You wanted to know at which pressure Si5Ge (P3m1) has a density of 2.92 g/cm³, to within 0.01 g/cm³. I ran PET-OMAD-S in UPET at several settings to find out. Keep in mind that the calculations can only be done at 0, 1, 2 and 3 GPa.

The run at 2 GPa came first, with 2.95 g/cm³.

With the current value too high, and given that pressure raises the density, the sensible next step was 1 GPa. It produced 2.92 g/cm³. That was close enough, so the search ended after two runs.